Among 8 crystals that contain iron, we look for a net spin moment per atom of 1.176 μB, within 0.070 μB. One candidate at a time, WC calculations in FLEUR give the net spin moment per atom. We relax the crystal structures with r2SCAN before these calculations. For each candidate, we already know the density of states near the Fermi level from previous calculations. The table collects these values.

| candidate | structure | DOS within 0.2 eV of the Fermi level (states/eV per atom) |
|---|---|---|
| AlInFe4B4 | Cmmm | 0.455 |
| Fe3Co2Ni | P4/mmm | 1.069 |
| FeNi | CsCl type | 1.589 |
| TaFePb2O6 | P4/mmm | 0.306 |
| FeNiPdPt | P2/m | 0.989 |
| FeB | Cmcm | 0.737 |
| FeCo | CsCl type | 0.802 |
| Fe7Co | Im-3m | 0.798 |

The choice of candidates follows earlier results for crystals that contain iron, in which those with a higher density of states near the Fermi level mostly show a larger net spin moment per atom.

First comes Fe7Co, with a result of 2.264 μB. We need a lower result, so we take AlInFe4B4, with a lower density of states near the Fermi level of 0.455 states/eV per atom. The calculation gives 0.522 μB. A straight line through the last two results puts the target at a density of states near the Fermi level of about 0.584 states/eV per atom. Of the crystals left, FeB comes nearest, with 0.737 states/eV per atom. It gives 0.736 μB. After three runs, no remaining candidate has a density of states near the Fermi level between 0.737 states/eV per atom and 0.798 states/eV per atom, which is where the results and the search rule put the wanted crystal. The closest result comes from FeB, with 0.736 μB.